# Finding the biaxial strain in the (110) plane that gives InCuSe2 (I-42d) a chosen mean nearest-neighbour distance

For InCuSe2 (I-42d), the mean nearest-neighbour distance should reach 2.469 Å, within 0.001 Å. The task is to find the biaxial strain in the (110) plane at which this happens. Each run is a PBEsol calculation in the unnamed plane-wave code. The set of possible settings is 0, +0.8, +1.6 and +2.4 %, and no others can be run.

I started at 0 %. This gives 2.449 Å. So far the result is too low. Since stretching a crystal usually moves its atoms apart, the next setting should be +0.8 %. The run with +0.8 % gives 2.455 Å. A linear estimate from the last two runs puts the target near +2.67 %. The closest setting I can use is +2.4 %. The result there is 2.469 Å. The result matches 2.469 Å within the tolerance. So the search stops after three runs.